The aim was a lattice parameter a of 7.8171 Å for SiGe (C2/c), within 0.0030 Å, by adjusting the pressure. All runs were r2SCAN calculations in GPAW. Bear in mind that the only settings available for runs are 0, 0.5, 1, 1.5 and 2 GPa.

I started at 0 GPa, which gave 7.8611 Å. Because pressure usually shortens the lattice parameters, a value that is too high tells you which side of the range to search. I therefore went to 1 GPa and got 7.8308 Å.

Fitting a straight line to the last two runs points to about 1.45 GPa. The run at 1.5 GPa, as close to that as the settings allow, gave 7.8162 Å. That falls within the tolerance, so no further runs were needed.